Which of 8 crystals of space group Imm2 has a density of states near the Fermi level of 0.076 states/eV per atom, within 0.010 states/eV per atom? Candidates are calculated one after another with HSE06, run in the unnamed plane-wave code. A separate r2SCAN relaxation preceded these calculations.

The candidates, with their known mean atomic mass:

| candidate | mean atomic mass (u) |
|---|---|
| Cu2GeTe3 | 97 |
| Cu2SnO3 | 49 |
| Cu2SiTe3 | 90 |
| ZrV2CN2 | 39 |
| GaIn4Bi2P3 | 104 |
| ZrNb2CN2 | 53 |
| ZrMo2CN2 | 54 |
| ZrHf2CN2 | 81 |

Earlier results for crystals of space group Imm2 show that those with a higher mean atomic mass mostly have a lower density of states near the Fermi level. This was used to guide the choice. For ZrMo2CN2, taken first, the density of states near the Fermi level is 0.307 states/eV per atom. The result is too high, so a crystal with a higher mean atomic mass is taken next: Cu2GeTe3, with 97 u. It gives 0.072 states/eV per atom. The target of 0.076 states/eV per atom is met by this crystal. The search is complete after two runs.